# Search for the pressure that gives BeSO4 (I-4) the wanted volume per atom

Using UPET 0.3.1 with PET-OMAD-S, a series of runs for BeSO4 (I-4) was made to locate the pressure that gives a volume per atom of 9.878 Å³ to within 0.200 Å³. Only the settings 0, 4, 8, 12 and 16 GPa were accessible in the calculations.

At 0 GPa, the initial value is 11.936 Å³.

So far the result is too high, and pressure lowers the volume per atom. The search therefore moves to 4 GPa, where the value is 10.665 Å³.

From a straight line through the two most recent results, the target should be met at roughly 6.5 GPa. At 8 GPa, the nearest available setting, the result is 9.839 Å³.

That is close enough to 9.878 Å³, and the search concludes after three runs.